A scan over the biaxial strain in the (11-20) plane to reach a wanted minimum direct gap for AlGa2As2P (P3m1)

The question here is at which biaxial strain in the (11-20) plane the minimum direct gap of AlGa2As2P (P3m1) reaches 0.91 eV, within 0.02 eV. We answer it with PBEsol calculations in VASP 6.6.1. Runs can be done at -1.5, -0.75, 0, +0.75 and +1.5 %, but not at any setting in between or beyond.

A first calculation at 0 % yields 1.02 eV. The value is above the target, but one run alone cannot tell us which way to move. A second run at +0.75 % gives 0.90 eV. This lies within the tolerance, and we stop here after two runs.